**Searching films with (10-10) faces for a chosen surface energy**

There are 13 films with (10-10) faces to choose from, and the one wanted has a surface energy of 2.4 J/m², to within 0.1 J/m². Its surface energy is found by calculations with PET-OMat-S in UPET, done for one candidate after another. The table below lists the mean nearest-neighbour distance of each candidate, taken from earlier calculations.

| candidate | crystal structure | film | mean nearest-neighbour distance (Å) |
|---|---|---|---|
| CuAuSb2(10-10) | P-3m1 | 7.4 Å | 2.66 |
| Cr2AlC(10-10) | P6_3/mmc | 9.7 Å | 2.12 |
| Co(10-10) | P6_3/mmc | 4.3 Å | 2.40 |
| Zr6GeBi2(10-10) | P-62m | 13.2 Å | 2.85 |
| TiTaAlC(10-10) | P-3m1 | 8.0 Å | 2.26 |
| Mo2N(10-10) | P6_3/mmc | 5.0 Å | 2.10 |
| MgTe(10-10) | P6_3mc | 11.8 Å | 2.75 |
| Ti(10-10) | hcp | 5.1 Å | 2.77 |
| TaAl(10-10) | R-3m | 4.2 Å | 2.73 |
| Hf2TiC3(10-10) | P-3m1 | 11.1 Å | 2.15 |
| Ni3Sn(10-10) | P6_3/mmc | 13.6 Å | 2.53 |
| AlN(10-10) | wurtzite | 8.0 Å | 1.83 |
| Ni(10-10) | hcp | 4.3 Å | 2.41 |

Earlier results for films with (10-10) faces show that those with a larger mean nearest-neighbour distance mostly have a lower value of the surface energy. This was used to guide the choice of candidates.

MgTe(10-10) is calculated first, with a result of 0.4 J/m².

This is too low, so the next candidate has a smaller mean nearest-neighbour distance: Mo2N(10-10), with 2.10 Å. It gives 2.4 J/m².

This is within the tolerance of the target, so this crystal is the one that was looked for.